# Thickness of a film with (001) faces as a control parameter for the work function of AlAu2 (I4/mmm)

The aim was to identify the thickness of a film with (001) faces at which AlAu2 (I4/mmm) has a work function of 4.78 eV, within 0.01 eV. To this end, PBE calculations were carried out with VASP 6.6.1. Prior to these calculations, all structures were relaxed at the PBEsol level. No runs are possible at settings other than 4.4, 8.8, 13.1 and 17.5 Å.

The first calculation, performed at 4.4 Å, yielded 4.67 eV.

The first run was performed at an end of the range of settings and fell short of the target. The remaining candidates therefore lay on one side only, and the calculation was repeated with 13.1 Å, giving 4.78 eV.

The deviation from the target of 4.78 eV is smaller than the tolerance, and the search was stopped at this point.